## Screening crystals that contain gallium by minimum direct gap

Here is the search for a minimum direct gap of 2.50 eV, within 0.10 eV, among 11 crystals that contain gallium. Each candidate was calculated in turn with AM05 in SIESTA. For the geometries, I used structures relaxed with PBEsol. For guidance I had the mean atomic mass of all candidates already, as in this table.

```
candidate    structure  mean atomic mass (u)
ZnGa6SiN8        P-42m                    39
InGaZnO4           R3m                    45
AlGa3In2P6        P3m1                    54
AlGa3In2N6        P3m1                    46
Y2GaInO6         P-6m2                    46
Ga3AlN4           P3m1                    37
GaAl3N4          I-42m                    26
AlGa3In2As6       P3m1                    76
AlGaIn3P5           Cm                    60
BaAlGaH2O3       P-62c                    36
BaAlGaCl2O3      P-62c                    44
```

To choose, I relied on what earlier results show for crystals that contain gallium: where the mean atomic mass is higher, the minimum direct gap is mostly smaller.

The first candidate was BaAlGaH2O3, and its minimum direct gap came out as 2.72 eV. Since the result was too high, I moved to a crystal with a higher mean atomic mass, ZnGa6SiN8 (39 u), and got 1.83 eV. To bring the value up, I chose Ga3AlN4, with a lower mean atomic mass of 37 u, and it gave 2.44 eV. This one fits, and the search ended after three runs.